We look for the thickness of a film with (110) faces that gives TiCo (CsCl type) a surface energy of 2.76 J/m², within 0.01 J/m², using MEAM calculations in LAMMPS. For this exercise, the available settings are limited to 4.2, 8.3, 12.5 and 16.6 Å.

The first run, at 4.2 Å, gives 2.53 J/m². Since the starting setting was an extreme one and its result came out too low, the search can only move in one direction. Trying 8.3 Å gives 2.69 J/m². Continuing in the same direction, a run at 16.6 Å yields 2.78 J/m². Next comes 12.5 Å, between 8.3 Å and 16.6 Å, whose results lie on either side of the target. It gives 2.76 J/m². The target of 2.76 J/m² is now met within the tolerance, and the search is complete.